To identify which of 14 crystals that contain indium has a formation energy of -0.87 eV/atom, within 0.09 eV/atom, candidates are calculated singly with PBE in GPAW. The table below gives the known mean atomic mass of each candidate.

| candidate | structure | mean atomic mass (u) |
|---|---|---|
| Na5In3O4 | I4/mmm | 43.6 |
| In8Sb3As5 | Cm | 103.7 |
| Y2In | P6_3/mmc | 97.5 |
| In2FeS4 | spinel | 59.1 |
| ScInSi2O7 | C2 | 29.8 |
| InNi2Sb | Immm | 88.5 |
| Ga3In3SbAs5 | Pm | 87.5 |
| GaInSe2 | I222 | 85.6 |
| MgIn3 | Cu3Au type | 92.2 |
| LiInTe2 | I-42d | 94.2 |
| Ga2In3Sb4As | Cm | 104.6 |
| NaIn | Fd-3m | 68.9 |
| KInSe2 | I-42d | 78.0 |
| YInSiGeO7 | P1 | 37.9 |

In earlier results for crystals that contain indium, the formation energy is mostly higher when the mean atomic mass is higher. This relation is used to select the next candidate.

The first candidate is Ga2In3Sb4As, with a calculated formation energy of -0.15 eV/atom. The value lies above the target, so Ga3In3SbAs5, whose mean atomic mass is lower at 87.5 u, is calculated next. It gives -0.24 eV/atom. Too high. Moving to a lower mean atomic mass, the next candidate is NaIn (68.9 u), with a result of -0.16 eV/atom. For NaIn, the result departed from the target, in contrast to the expected trend. This shows that the mean atomic mass alone does not decide the result. The search continues. Since the value exceeds the target, a crystal with a lower mean atomic mass is chosen next. This is Na5In3O4, at 43.6 u, which gives -0.90 eV/atom. This lies inside the tolerance, which identifies this crystal as the one sought.